At which biaxial strain in the (10-10) plane does the minimum direct gap of AlGa2N3 (P3m1) come to 3.00 eV, to within 0.03 eV? We answer this question with HSE06@PBE calculations in GPAW. The crystal structures used here had previously been relaxed with PBE. The admissible settings for a run are -1.2, 0, +1.2 and +2.4 %. No other values can be treated.

A first calculation at 0 % gives a value of 3.44 eV.

The result lies above the target. To learn in which direction to move, we make a second run at +1.2 % and obtain 3.22 eV.

A linear estimate from the last two results places the target near +2.4 %. We therefore run at +2.4 %, the nearest setting available, and obtain 2.99 eV.

This lies within the tolerance of the target, and the search ends here after three runs.